Let's find the pressure at which the change in volume per atom of Ga5Sb2As2P (R3m) hits -8.3 %, within 0.3 %. We use UPET with PET-OMAD-S for each run. The settings we can run are 1.5, 3, 4.5 and 6 GPa, and those are the only ones available to us.

Starting at 3 GPa, we get -4.5 %. The result is too high, and we need a second point to know which way to move. At 1.5 GPa we get -2.4 %. If we draw a straight line through the last two points, it hits the target near 5.7 GPa. So we run at 6 GPa, the closest available setting, and get -8.1 %. That is within the tolerance of the target, so the search ends here.